# Screening crystals that contain bromine for a given band gap

Using Quantum ESPRESSO 7.5 with rSCAN, we calculate the band gap of 11 crystals that contain bromine one at a time, until one reaches 1.1 eV within 0.1 eV. Before these calculations, the structures were relaxed with a different method, r2SCAN.

For every candidate the mean atomic mass is known in advance, as listed below.

```json
[
  {"candidate": "CsCdBr3 (cubic perovskite)", "mean atomic mass (u)": 97.0},
  {"candidate": "Cs3P2Br7Cl2 (Cm)", "mean atomic mass (u)": 77.9},
  {"candidate": "RbVBr3 (P6_3/mmc)", "mean atomic mass (u)": 75.2},
  {"candidate": "Cs2AgAuBr6 (I4/mmm)", "mean atomic mass (u)": 105.0},
  {"candidate": "CsAuBr3 (I4/mmm)", "mean atomic mass (u)": 113.9},
  {"candidate": "Rb12IBr10Cl (C2/m)", "mean atomic mass (u)": 82.8},
  {"candidate": "RbCdBr3 (cubic perovskite)", "mean atomic mass (u)": 87.5},
  {"candidate": "Cs3P2BrCl8 (C2/m)", "mean atomic mass (u)": 58.9},
  {"candidate": "Cs3P2Br4Cl5 (P1)", "mean atomic mass (u)": 68.4},
  {"candidate": "RbCdBr3 (P6_3mc)", "mean atomic mass (u)": 87.5},
  {"candidate": "Cs3ZnBr5 (I4/mcm)", "mean atomic mass (u)": 96.0}
]
```

Earlier results for crystals that contain bromine show that those with a higher mean atomic mass mostly have a smaller band gap. We use this to guide the choice of candidates.

For Cs3P2Br4Cl5, the first crystal we calculate, the band gap is 2.1 eV. This is too high, so we turn to a crystal with a higher mean atomic mass: Rb12IBr10Cl, whose mean atomic mass is 82.8 u. It gives 4.3 eV. With Rb12IBr10Cl, the value moved away from the target rather than towards it. The mean atomic mass alone does not settle the question, so the search continues. We are above the target, and a crystal with a higher mean atomic mass comes next: CsAuBr3, at 113.9 u. Its result is 0.7 eV. The last two results give a linear estimate. The target should lie at a mean atomic mass of about 110.4 u. Among those left, Cs2AgAuBr6 is closest at 105.0 u. It yields 0.7 eV. We are below the target, and a crystal with a lower mean atomic mass comes next: CsCdBr3, at 97.0 u. Its result is 1.1 eV. With this, the target of 1.1 eV is met, and the search among the crystals ends.